**Finding a given maximum zone-centre phonon frequency without LO shift among crystals of space group P3m1 that contain phosphorus**

This entry searches 9 crystals of space group P3m1 that contain phosphorus for one whose maximum zone-centre phonon frequency without LO shift is 391.51 cm⁻¹ to within 4.00 cm⁻¹. Candidates are calculated one after another with SevenNet-l3i5, using SevenNet. The table below lists the bulk modulus for each candidate, taken from earlier calculations.

```
candidate	bulk modulus (GPa)
Ti2NbP2C	163
In2TlP3	50
Ga6As5P	62
AlGa4InP6	69
In6As5P	50
Ga3SbAsP	60
AlInBiP	44
Ta2WMoP4	222
Al6As5P	68
```

Among crystals of space group P3m1 that contain phosphorus, a higher bulk modulus has generally gone together with a higher maximum zone-centre phonon frequency without LO shift in earlier results, which helps to decide which candidate to try.

1. The crystal AlInBiP comes first, and its maximum zone-centre phonon frequency without LO shift turns out to be 373.54 cm⁻¹.
2. Since the result lies below the target, the next candidate should have a higher bulk modulus. The crystal Ga3SbAsP, with 60 GPa, gives 317.64 cm⁻¹.
3. Contrary to the rule of thumb, Ga3SbAsP took the result further from the target, which shows that the bulk modulus does not decide the matter alone. The search goes on. To bring the result up, a crystal with a higher bulk modulus is needed, and Ti2NbP2C, with a bulk modulus of 163 GPa, gives 570.50 cm⁻¹.
4. A linear estimate through the previous two points places the target at a bulk modulus near 90 GPa. Of the untried candidates, AlGa4InP6 with 69 GPa lies closest and comes out at 391.15 cm⁻¹.

The value is close enough to the target of 391.51 cm⁻¹, so the search ends with this crystal.